For AlBN2 (R3m), which biaxial strain in the (0001) plane gives a density of 3.30 g/cm³, within 0.01 g/cm³? We answer this with calculations in VASP, using PBE. Only the settings -1, -0.5, 0, +0.5 and +1 % are available for calculation.

Starting at -1 %, we obtain 3.33 g/cm³.

So far the result is too high. Given that stretching a crystal usually lowers its density, the setting on the side indicated is -0.5 %, and it yields 3.30 g/cm³. This is within the tolerance of the target, and the search is complete.